At what strain along [1-100] under uniaxial stress does the bulk modulus of AlBP2 (P3m1) equal 108.6 GPa to within 0.6 GPa? This is determined by PBEsol calculations in Quantum ESPRESSO. Calculations are available only at the following settings: -3, -1.5, 0, +1.5 and +3 %.

The first run, at +1.5 %, gives 104.5 GPa. Since the result lies below the target and one run fixes no direction, a further run is made at -1.5 %. It yields 112.1 GPa. A straight line through the last two runs reaches the target at about -0.1 %. The nearest available setting is 0 %, which gives 108.4 GPa. With this result the target of 108.6 GPa is reached within the tolerance, and the search stops.